For Ti3GeC2 (P6_3/mmc), the pressure is sought at which the volume per atom amounts to 12.109 Å³, with a tolerance of 0.010 Å³. Calculations with r2SCAN in VASP 6.6.1 serve to find it. The settings open to calculation are restricted to 0, 1.5, 3 and 4.5 GPa.

The search is begun at 0 GPa, where 12.302 Å³ is obtained. The value obtained so far is too high. Since pressure lowers the volume per atom, the next run is made at 3 GPa, which gives 12.113 Å³. This is within the tolerance, and the search ends.